Matching the shortest interatomic distance of As (R-3m) to a target through the pressure

We searched for the pressure that brings the shortest interatomic distance of As (R-3m) to 2.490 Å within 0.002 Å, using PBEsol in the unnamed code. The possible settings are -2, -1, 0, 0.3, 0.7, 1.5, 3, 5, 7.5 and 10 GPa, and no others.

First result: 2.517 Å, at 0 GPa.

Because pressure usually brings the atoms closer together, a result that is too high points to 3 GPa. That run gives 2.505 Å.

From a straight line through the last two runs, the estimate is 6.75 GPa. The run at 7.5 GPa, nearest to it, gives 2.489 Å.

This lies close enough to the target of 2.490 Å, and the search is complete after three runs.